### Finding the pressure at which GaInAsP (P3m1) has the desired density

The aim is to find the pressure at which the density of GaInAsP (P3m1) comes to 5.16 g/cm³, within 0.01 g/cm³. Calculations with PET-OMAD-S in UPET are used for this. Only the settings 0, 1, 2, 3 and 4 GPa are available for runs.

At 0 GPa, the first calculation yields 5.01 g/cm³. It is known that pressure raises the density. With the current value too low, this points to 1 GPa as the next setting, which gives 5.09 g/cm³. The last two runs, joined by a straight line, point to about 1.9 GPa. At 2 GPa, the nearest setting available, the result is 5.16 g/cm³. The result lies within the tolerance of the target value, so the search is complete after three runs.